The biaxial strain in the (010) plane at which Ag2Te (P2_1/c) reaches the volume per atom I was after

At which biaxial strain in the (010) plane does the volume per atom of Ag2Te (P2_1/c) come to 21.710 Å³, within 0.050 Å³? I tried to answer this with PBEsol calculations in VASP. I could only run the calculations at -4.5, -3, -1.5 and 0 %, so the answer has to come from those settings.

At 0 %, the result is 21.818 Å³. So far the value was too high. It is well established that stretching a crystal usually gives it more volume, so the next setting to try was -1.5 %, and it gave 21.552 Å³. In the end no setting did the job. -1.5 % and 0 % are neighbours in the range, and the target of 21.710 Å³ lies between their results, but neither lands within the tolerance. The closer of the two is 0 %, with 21.818 Å³. A straight line between them would reach the target at about -0.6 %.